Calculations with PBE, carried out in Quantum ESPRESSO 7.5, are used to find the pressure at which TaNb2N3 (Immm) has a lattice parameter b of 4.398 Å, to within 0.001 Å. At settings other than 0, 2, 4 and 6 GPa, no runs could be done.

At 6 GPa, the first calculation yields 4.389 Å.

The current result is too low, and pressure usually shortens the lattice parameters. This fixes the side on which the next setting is chosen. At 4 GPa the calculation gives 4.397 Å. With this value the tolerance is met, and the search is complete.